We looked for a work function of 4.54 eV, within 0.03 eV, among 10 films with (100) faces that contain iridium. One candidate at a time was calculated with PBEsol in GPAW 26.7.0.

The mean nearest-neighbour distance of each candidate is known from earlier calculations and is listed below.

```
candidate	crystal structure	film	mean nearest-neighbour distance (Å)
Ti2NiIrSi2(100)	Pmn2_1	5.6 Å	2.38
LaIrGe3(100)	I4mm	8.8 Å	2.57
CoIrSi2(100)	P2_1	9.1 Å	2.31
NbIrSi(100)	Pnma	6.4 Å	2.45
CeIr2P2(100)	P4/nmm	8.2 Å	2.46
PtIrSi2(100)	Pmn2_1	7.1 Å	2.35
CoIrGe2(100)	P2_1	4.7 Å	2.39
Ir2RuSi6(100)	I4/mmm	3.9 Å	2.37
TiIrO4(100)	Cmmm	9.6 Å	1.92
PtIrSiGe(100)	Pmn2_1	10.8 Å	2.40
```

The search is guided by a trend seen in earlier results for films with (100) faces that contain iridium. In these, a larger mean nearest-neighbour distance is mostly accompanied by a smaller work function. The first calculation, for PtIrSi2(100), gave 4.95 eV. The value was too high. The next candidate, CeIr2P2(100), has a larger mean nearest-neighbour distance of 2.46 Å, and it gave 4.09 eV. The last two results define a straight line that reaches the target at a mean nearest-neighbour distance of about 2.40 Å. The nearest remaining candidate, PtIrSiGe(100) with 2.40 Å, gave 4.91 eV. Drawing a straight line through the last two results gives a mean nearest-neighbour distance of about 2.43 Å for the target. We chose NbIrSi(100), at 2.45 Å, and obtained 4.88 eV. The search ended without a match. Given the results so far and the rule that guided the search, the wanted crystal should have a mean nearest-neighbour distance between 2.45 Å and 2.46 Å. None of the untried candidates falls within this interval. The closest result was that of NbIrSi(100), at 4.88 eV.